Of 13 crystals that contain antimony, which reaches an effective hole mass of 0.471 mₑ (tolerance 0.020 mₑ)? Each candidate is calculated in turn with LDA in VASP 6.6.1.

Known minimum direct gap per candidate, taken from previous calculations:

```
candidate	minimum direct gap (eV)
ScPtSb (half-Heusler)	1.031
Cs2Hg2Sb2SeS5 (Cm)	1.311
Li3Sb (P6_3/mmc)	1.880
Ba2TaSbO6 (Fm-3m)	1.530
BaCa2Sb2 (P-3m1)	1.322
Al3SbAsP (Imm2)	1.104
Al5Sb2As2P (R3m)	0.534
Li2TaSbO6 (R3)	3.616
Al3Ga2Sb5 (R3m)	0.556
InSbSe3 (R3m)	0.526
Al2SbAs (R3m)	0.431
Ca2TaSbO6 (I4/m)	1.367
B3SbAsP (Imm2)	0.498
```

Guide for the search: in crystals that contain antimony, earlier results pair a larger minimum direct gap mostly with a larger effective hole mass.

First run on Ba2TaSbO6: 0.308 mₑ. Being below the target, this result points to a crystal with a larger minimum direct gap. Li3Sb, whose minimum direct gap is 1.880 eV, gives 0.458 mₑ. This crystal is the one sought. Search complete.